The question for GaAlP2 (P3m1) is which thickness of a film with (11-20) faces gives an ionisation energy of 5.623 eV within 0.010 eV. Runs with PBEsol in VASP settle it. Calculations can be done at 3.8, 5.8, 7.7 and 9.6 Å only, which sets the resolution of the answer.

The first run, at 3.8 Å, gives 5.894 eV.

Run one was made at the edge of the available settings. Its value was too high, which leaves settings on one side only. Setting 7.7 Å comes next and gives 5.698 eV.

The change was in the right direction but too small. The next run, at 9.6 Å, yields 5.620 eV.

That meets the target of 5.623 eV within the tolerance. The search ends after three runs.